**Setting the biaxial strain in the (11-20) plane so that Mg6AlSn (P-6m2) has the required volume per atom**

Which biaxial strain in the (11-20) plane gives Mg6AlSn (P-6m2) a volume per atom of 22.12 Å³, within 0.03 Å³? Runs with PBE in the unnamed code settle this. We may carry out runs at 0, +0.75, +1.5 and +2.25 % and at no intermediate or additional settings.

At 0 % the result is 21.92 Å³.

The current result is too low. Given that stretching a crystal usually gives it more volume, +0.75 % is the sensible next choice, and it yields 22.12 Å³. This is within the tolerance of the target, so the search ends here.